For BaTiO3 (P4mm), the minimum direct gap depends on strain along [100] under uniaxial stress. Which value gives 2.665 eV, within 0.005 eV? r2SCAN calculations in GPAW decide. For this search, the available settings are -1, -0.5, 0, +0.5 and +1 %. Values in between cannot be calculated.

The first run, at 0 %, gives 2.637 eV.
Below target. To learn which way to move, a second run is made at −1 %. It gives 2.678 eV.
Next comes a linear estimate. The last two runs point to about −0.68 %. At −0.5 %, the closest setting, the result is 2.655 eV.
Between −1 % and −0.5 % lies the target, 2.665 eV. These two settings are neighbours. Yet neither result is within the tolerance. The nearer one is −0.5 %, giving 2.655 eV. Drawing a straight line between them, the target is reached at about −0.72 %.